Finding a crystal with a given band gap among films that contain aluminium

The aim is to find, among 11 films that contain aluminium, one with a band gap of 0.36 eV, within a tolerance of 0.03 eV. The calculations use PBE in the unnamed plane-wave code and are done one candidate at a time. Earlier calculations give the mean nearest-neighbour distance for every candidate, as shown in the following table.

<table>
<tr><th>candidate</th><th>crystal structure</th><th>film</th><th>mean nearest-neighbour distance (Å)</th></tr>
<tr><td>AlIn4Sb3As2(11-20)</td><td>R3m</td><td>6.8 Å</td><td>2.70</td></tr>
<tr><td>Mg2Hf5Al3(11-20)</td><td>–</td><td>8 Å, Mg at the surface</td><td>2.93</td></tr>
<tr><td>MgAlAu2(10-10)</td><td>P6_3/mmc</td><td>7.6 Å</td><td>2.65</td></tr>
<tr><td>AlIn2As2N(100)</td><td>Imm2</td><td>3.8 Å</td><td>2.25</td></tr>
<tr><td>AlGaIn2N4(11-20)</td><td>P3m1</td><td>5.1 Å</td><td>1.94</td></tr>
<tr><td>AlGaIn2Sb4(010)</td><td>Cm</td><td>6.8 Å</td><td>2.74</td></tr>
<tr><td>KEuAl2Au2(010)</td><td>Cm</td><td>7.3 Å</td><td>2.80</td></tr>
<tr><td>Al9Ir2(001)</td><td>P2_1/c</td><td>8.7 Å</td><td>2.50</td></tr>
<tr><td>MgAl(11-20)</td><td>R-3m</td><td>9.2 Å</td><td>2.88</td></tr>
<tr><td>ScAlO3(11-20)</td><td>R3c</td><td>7.7 Å</td><td>1.89</td></tr>
<tr><td>Al5As2P3(11-20)</td><td>R3m</td><td>5.9 Å</td><td>2.39</td></tr>
</table>

Among films that contain aluminium, a larger mean nearest-neighbour distance has mostly gone with a smaller band gap in earlier results. We use this to pick the next candidate. For the first candidate, MgAlAu2(10-10), the band gap comes out as 0.00 eV. Since the value falls short of the target, Al9Ir2(001) was taken next because of its smaller mean nearest-neighbour distance of 2.50 Å. The result is 0.00 eV. The value lies below the target. The next candidate, Al5As2P3(11-20), has a smaller mean nearest-neighbour distance of 2.39 Å and yields 0.37 eV. This crystal is the one the search was for. It took three runs to find it.